At which biaxial strain in its plane does the mean nearest-neighbour distance of C (single layer) come to 1.397 Å, within 0.002 Å? We answer this with calculations using PBEsol in Quantum ESPRESSO. Runs are possible only at -1.6, -0.8, 0, +0.8 and +1.6 %, and the search therefore stays within this set.

The first run, at 0 %, gives 1.419 Å. So far the value is too high. We know that stretching a crystal usually moves its atoms apart. The next run therefore uses −1.6 % and returns 1.397 Å. This is close enough to the target of 1.397 Å, and the protocol ends after two runs.